Target mean nearest-neighbour distance within crystals that contain indium

The question is which of 17 crystals that contain indium reaches a mean nearest-neighbour distance of 2.78 Å, within 0.03 Å. Candidates are calculated one after another using MACE-MPA-0 in MACE 0.3.16. For guidance, the known mean atomic mass of all candidates:

\begin{tabular}{lrr}
\hline
candidate & structure & mean atomic mass (u) \\
\hline
Ga2In5Sb7 & R3m & 111.8 \\
Al2In4As3N3 & P3m1 & 65.0 \\
Al3InAs2P2 & Pmm2 & 50.9 \\
Ga3InAs2P2 & Pmm2 & 67.0 \\
Ca3Zr3In2C2 & P-4m2 & 64.8 \\
AlInCu2O4 & P2/m & 41.6 \\
GaIn3As3P & Pmm2 & 83.7 \\
In3SbAs2 & Cm & 102.7 \\
InNi2Au & F-43m & 107.3 \\
Ti3InN & Pm-3m & 54.5 \\
InRh & CsCl type & 108.9 \\
InCuAgPd3 & P3m1 & 100.9 \\
GaInN2 & P-6m2 & 53.1 \\
InAuSn2 & P-6m2 & 137.3 \\
AlGaIn6N8 & P3m1 & 56.1 \\
MnIn2AgS4 & I-42m & 65.1 \\
Sc4InBN6 & P3m1 & 32.5 \\
\hline
\end{tabular}

In crystals that contain indium, mean atomic mass is a useful guide, since earlier results mostly pair a higher mean atomic mass with a larger mean nearest-neighbour distance. First candidate: InNi2Au, with a mean nearest-neighbour distance of 2.70 Å. Since the value is too low, Ga2In5Sb7 is tried next for its higher mean atomic mass of 111.8 u. It gives 2.79 Å. The search ends here, with this crystal as the answer.